The question is which strain along [111] under uniaxial stress gives Li2Te (antifluorite) a lattice thermal conductivity at 300 K of 8.9 W/(m K), within 0.1 W/(m K). It was answered by calculations with PBEsol in VASP. Calculations are available only at the following settings: -1.2, 0, +1.2 and +2.4 %.

The first run, at +2.4 %, gives 7.2 W/(m K). The first run sat at one end of the available settings and its value came out too low. That leaves only the settings on one side, so the next run uses 0 %, which gives 8.7 W/(m K).

The change went the right way but too little. Pushing on to −1.2 % gives 8.9 W/(m K). That is close enough to the target of 8.9 W/(m K), and the search ends.

The runs described in this entry are summarised below, in the order in which they were run.

| strain (%) | lattice thermal conductivity at 300 K (W/(m K)) |
|---|---|
| 2.4 | 7.2 |
| 0 | 8.7 |
| −1.2 | 8.9 |